For Zr2SN2 (P-3m1), the biaxial strain in the (0001) plane was sought at which the minimum direct gap equalled 1.49 eV to within 0.01 eV. The minimum direct gap was calculated with LDA using FLEUR MaX-R8.1. Before these calculations, the structures were relaxed with PBEsol. Runs were possible only at the following settings: -1, 0, +1 and +2 %.

The search began at -1 %, where the result was 1.62 eV.

Because the opening run sat at an extreme of the range and its result exceeded the target, the search continued from the one side left open. Setting +1 % was tried next and yielded 1.49 eV. This value satisfied the tolerance set for the target, and the search finished after two runs in total.